# Finding the thickness of a hydrogen-capped film with (10-10) faces that gives SiC (wurtzite) a chosen electron affinity

This section looks for the thickness of a hydrogen-capped film with (10-10) faces at which the electron affinity of SiC (wurtzite) comes to 2.38 eV (to within 0.04 eV). The calculations use PBE in VASP. The geometries were not relaxed with the method used here but beforehand with LDA. Only the settings 5.3, 8, 10.6 and 13.3 Å are available for calculation.

At 5.3 Å, the starting point, the result is 1.69 eV. With the first run already at an end of the range and its value too low, there was just one direction left to go. Moving that way to 10.6 Å gave 2.27 eV. The last step helped but did not reach the target. The next run, further along at 13.3 Å, gives 2.39 eV. The value lies inside the tolerance, so the search finishes with three runs.